Question: which biaxial strain in the (001) plane brings the mean nearest-neighbour distance of CsBr2F (P4/mmm) to 2.580 Å, within 0.001 Å? Method: r2SCAN in VASP 6.6.1. Runs are available only at 0, +1, +2 and +3 %.

At 0 %, the first result is 2.559 Å. So far the result is too low. Since stretching a crystal usually moves its atoms apart, the search moves to +2 %. The value there is 2.573 Å. A straight line through the last two runs reaches the target at about +3.0 %. The nearest available setting is +3 %. It gives 2.580 Å. The result meets the target within the tolerance. No further runs are needed.